Among 12 crystals of space group Amm2, one with a bulk modulus of 108.01 GPa, within 7.00 GPa, is wanted. The calculations are done with PET-OMAD-S in UPET, candidate by candidate.

From earlier calculations, the candidates have the following values of mean nearest-neighbour distance.

```
candidate,mean nearest-neighbour distance (Å)
Ta2Ru3MoSi3,2.4716
TaNbV4N6,2.0678
Zr2TiNbSi8,2.5273
Zr2TiMoSi8,2.5221
HfSi3C4,1.9217
NbWO5,1.9130
La2SiGe,2.8467
Zr2HfTiSi8,2.5366
V2Ru3MoSi3,2.4290
Nb2Ru3MoSi3,2.4745
In2Cu3Au3,2.6638
TaCuSe3,2.4561
```

The choice of candidate is guided by earlier results for crystals of space group Amm2, in which a larger mean nearest-neighbour distance mostly came with a lower bulk modulus.

We begin with Nb2Ru3MoSi3. Its bulk modulus comes out as 236.78 GPa.

That is too high. Moving to a larger mean nearest-neighbour distance, we take La2SiGe, whose mean nearest-neighbour distance is 2.8467 Å. Its result is 66.84 GPa.

From a linear estimate, a mean nearest-neighbour distance of about 2.7565 Å should hit the target. Of the remaining crystals, In2Cu3Au3 is closest at 2.6638 Å, and its result is 111.56 GPa.

That is close enough to 108.01 GPa, and the search among the crystals is complete.